Sought here is the strain along [001] under uniaxial stress at which Si5SnC6 (Cm) attains a minimum direct gap of 2.27 eV, within 0.01 eV, as calculated with PBE in GPAW with local orbitals. Runs are restricted to -0.75, 0, +0.75 and +1.5 %, and no intermediate settings can be computed.

The first run, at 0 %, gives 2.31 eV.

Too high so far. A single run cannot show the direction, so the next run is at −0.75 %, which gives 2.27 eV. After two runs, the setting −0.75 % gives 2.27 eV, which meets the target.